### Isotropic strain as a means of setting the pressure of HgTe (zinc blende)

For HgTe (zinc blende), the isotropic strain is sought that yields a pressure of -2.8 GPa, with a tolerance of 0.1 GPa. Answers are obtained from r2SCAN calculations carried out with the unnamed code. The available runs are restricted to settings of +0.5, +1, +1.5, +2, +2.5 and +3 %.

An initial calculation at +0.5 % yields -0.6 GPa. The current value is too high. As compressing the lattice raises the pressure, the appropriate next setting is +2 %, for which the calculation returned -2.0 GPa. From a linear estimate through the last two points, the target is expected near +2.86 %. We therefore run at +3 %, the closest available setting, and obtain -2.8 GPa. The result agrees with the target of -2.8 GPa within the tolerance, which concludes the search.